Runs with PBE in VASP 6.6.1 determine the pressure at which PbSb2O6 (P-31m) has a change in volume per atom of -3.292 %, within 0.200 %. Only the settings 1.5, 3, 4.5 and 6 GPa are available for this search.

The initial setting is 4.5 GPa, and the result is -4.743 %. That falls short of the target. To learn which way to go, a second run at 6 GPa follows and returns -6.089 %. A linear estimate from the last two runs puts the target near 2.9 GPa. The run at 3 GPa, the closest setting available, gives -3.286 %. This lies within the tolerance, so the search stops here.